### Searching among crystals of space group Fm-3m for a particular density

I had 16 crystals of space group Fm-3m and wanted one with a density of 6.388 g/cm³, give or take 0.300 g/cm³. Using PW91 in VASP 6.6.1, I calculated the density for one candidate after another. For every candidate, the mean atomic mass is already known:

| candidate | mean atomic mass (u) |
|---|---|
| Ti3Sn | 66 |
| AlRu3 | 83 |
| Ba2TiSiO6 | 45 |
| Li3Zn | 22 |
| Zr3Sn | 98 |
| Li3Au | 54 |
| Ca2OsH6 | 31 |
| Hf3Sn | 164 |
| YCd3 | 107 |
| GaFe3 | 59 |
| Sr2OsH6 | 41 |
| Li3Y | 27 |
| YSn3 | 111 |
| Ba2ZrHfO6 | 64 |
| Ni3Sn | 74 |
| Ca2TiSiO6 | 25 |

For crystals of space group Fm-3m, earlier results show a clear tendency: a higher mean atomic mass mostly comes with a higher density. I let this guide the choice.

The first candidate is GaFe3, and its density comes out as 8.301 g/cm³. The result is above the target, so I picked Ca2OsH6, whose mean atomic mass is lower at 31 u. It gives 4.844 g/cm³. Fitting a straight line to the last two results suggests a mean atomic mass of about 44 u. The nearest remaining candidate, Ba2TiSiO6 with 45 u, gives 6.198 g/cm³. So this is the crystal the search was meant to find.